Goal of this workflow: among 13 crystals of space group R3m, find one whose Young's modulus is within 3.0 GPa of 66.6 GPa. The candidates are calculated one at a time in VASP at the PBEsol level. From earlier calculations, the volume per atom of every candidate is already known:

| candidate | volume per atom (Å³) |
|---|---|
| Cd5Se4S | 27.52 |
| CsGeCl3 | 29.50 |
| AlGaSbP | 24.54 |
| Sn4TeSeS6 | 24.74 |
| BaPH | 23.53 |
| InCdAsTe | 31.09 |
| Si7Sn | 21.62 |
| In2PN | 20.15 |
| InCdPS | 25.13 |
| MgZnTe2 | 30.60 |
| AlGa2In2P5 | 22.23 |
| Zn5TeSeS3 | 21.51 |
| AlB4Sb4N | 16.69 |

Among crystals of space group R3m, a larger volume per atom has mostly gone with a lower Young's modulus in earlier results, and the search uses this to choose candidates.

The first candidate is Si7Sn, and its Young's modulus comes out at 117.8 GPa. Too high, so we pick a candidate with a larger volume per atom. Cd5Se4S has 27.52 Å³ and gives 43.1 GPa. A linear estimate from the last two results points to a volume per atom of roughly 25.66 Å³. We take InCdPS, at 25.13 Å³ the nearest one left, and obtain 66.3 GPa. This crystal meets the target within the tolerance. The search took three runs in total.